# BN (wurtzite): finding the pressure for a given band gap

Problem: at which pressure does the band gap of BN (wurtzite) reach 9.85 eV, to within 0.01 eV? This is answered by calculations with GFN1-xTB in tblite 0.8.0. The available settings are 0, 2.5, 5, 7.5 and 10 GPa. Runs cannot be performed anywhere else.

At 0 GPa the result is 9.66 eV. Since the first run was already at an end of the range and came out too low, all remaining settings lie on one side. 5 GPa is next and gives 9.76 eV.

A straight line through the two latest results meets the target near 9.5 GPa, so the next run is at 10 GPa: 9.85 eV. The result agrees with the target of 9.85 eV within the tolerance, so no further runs are needed.